Target: volume per atom of BAsO4 (I-4) equal to 11.68 Å³ within 0.01 Å³, varying biaxial strain in the (001) plane. Method PBEsol, code Quantum ESPRESSO. Only 0, +0.5, +1 and +1.5 % can be run, and nothing in between.

I began at 0 % and got 11.61 Å³.

The value so far is too low. Since stretching a crystal usually gives it more volume, the next setting to try is +0.5 %, which gives 11.68 Å³.

This meets the target within the tolerance. Total: two runs.